Reaching a wanted volume per atom in GaAlN2 (P3m1) by adjusting the biaxial strain in the (10-10) plane

Using PET-MAD-S 1.6 in UPET, we search for the biaxial strain in the (10-10) plane at which the volume per atom of GaAlN2 (P3m1) equals 11.053 Å³ to within 0.010 Å³. The calculations, however, can be carried out only at 0, +0.5, +1 and +1.5 %, so any answer has to come from among these settings.

We begin at 0 %, where the calculation yields 10.899 Å³. So far the result is too low. Physics tells us that stretching a crystal usually gives it more volume, and following that hint we move to +1 %, where the value comes out at 11.055 Å³. The result therefore lies close enough to the target of 11.053 Å³, and we stop after two runs.